# Finding the share of O replaced by N that gives MgO (wurtzite) the wanted lattice parameter a

The task is to find out at which share of O replaced by N the lattice parameter a of MgO (wurtzite) equals 3.316 Å, within 0.001 Å, using calculations with PET-OMat-S in UPET. Only the settings 0, 2.78, 4.17 and 6.25 % can be used for the runs, so we have to pick from this list.

For a start, we try 4.17 %, which gives 3.331 Å.

The result is too high, but a single run does not show which way to move. A second run at 2.78 % gives 3.327 Å.

Since the last step helped but fell short, the next run goes further, to 0 %. It gives 3.316 Å.

This result is within the tolerance, and we are done after three runs.